The aim is to find, among 9 crystals that contain zirconium, one with a minimum direct gap of 5.38 eV, within 0.20 eV. Candidates are calculated one by one with HSE06 in VASP 6.6.1. Atomic positions and cells were first relaxed with r2SCAN. Candidates with their known mean atomic mass:

```
candidate   structure  mean atomic mass (u)
ZrPbN2           R-3m                 81.61
MgZrTiO5         Amm2                 30.42
ZrHf3O8          Pmmm                 62.89
ZrRuN2           C2/m                 55.08
ZrTi2O6          Immm                 31.44
ZrSi2GeO8          Cm                 29.00
ZrSiO4          P-6m2                 30.55
BaSrZrTiO6       P4mm                 46.00
Ba3ZrTi2O9       Amm2                 49.53
```

In earlier results for crystals that contain zirconium, mean atomic mass and minimum direct gap mostly move in opposite directions. A candidate with a higher mean atomic mass is therefore expected to have a smaller minimum direct gap.

The first candidate is ZrRuN2, with a minimum direct gap of 1.68 eV.

Below the target. ZrSi2GeO8 has a lower mean atomic mass, 29.00 u, and gives 6.09 eV.

A straight line through the last two results puts the target at a mean atomic mass of about 33.20 u. ZrTi2O6 comes nearest among those left, at 31.44 u, and gives 3.06 eV.

The last result is too low. A lower mean atomic mass points to MgZrTiO5 (30.42 u), which gives 4.87 eV.

The search ends here without a match. Going by the results so far and the search rule, the wanted crystal should have a mean atomic mass between 29.00 u and 30.42 u. None of the untried candidates falls in that range. The closest result was that of MgZrTiO5, at 4.87 eV.